### Determination of the pressure at which LiNbO3 (R-3c) attains a given lattice parameter c

The lattice parameter c of LiNbO3 (R-3c) is to be brought to 13.79 Å, with a tolerance of 0.03 Å, by varying the pressure. All values are obtained from PBE calculations in VASP. Only a limited set of settings is available for the calculations, namely 0, 5, 10 and 20 GPa.

A starting value of 13.26 Å is obtained at 20 GPa. The next setting is fixed by the observation that pressure usually shortens the lattice parameters. As the present value is too low, the run is made at 5 GPa. It gives 13.64 Å.

From a linear estimate based on the last two results, the target should be reached near −0.9 GPa. The run is therefore made at 0 GPa, the closest setting available, and 13.78 Å is obtained. Since this lies within the tolerance, no further run is needed.